Among 12 crystals that contain germanium, the aim is one with a band gap of 3.160 eV, within 0.100 eV. Candidates are calculated one after another with PBEsol in GPAW 26.7.0. These values rest on structures relaxed with LDA. For every candidate, the mean atomic mass is known in advance:

| candidate | structure | mean atomic mass (u) |
|---|---|---|
| GeSnO3 | Amm2 | 47.9 |
| Si7Ge8C | Cm | 49.4 |
| Ge2Sn2SeS | P4mm | 82.3 |
| Si2GeO6 | C222 | 25.0 |
| GaInCd3GeO8 | Cm | 51.6 |
| InGeSbTe4 | I-4m2 | 117.1 |
| GaGeSbTe4 | I-4m2 | 110.6 |
| Ge2N2O | Cmc2_1 | 37.9 |
| SiGe3 | C2/m | 61.5 |
| GeBiSbTe4 | I-4m2 | 130.5 |
| Ge2SiN4 | P2_1/m | 32.8 |
| SiGeO4 | Cmmm | 27.5 |

Earlier results for crystals that contain germanium show that those with a higher mean atomic mass mostly have a smaller band gap. I used this to choose the candidates. I started with Si7Ge8C. Its band gap comes out as 0.000 eV. Below the target. Si2GeO6 has a lower mean atomic mass, 25.0 u, and gives 4.767 eV. The last two results give a linear estimate of about 33.2 u for the mean atomic mass. Among the remaining candidates, Ge2SiN4 is nearest at 32.8 u. It gives 3.110 eV. That meets the target of 3.160 eV, and the search stops after three runs.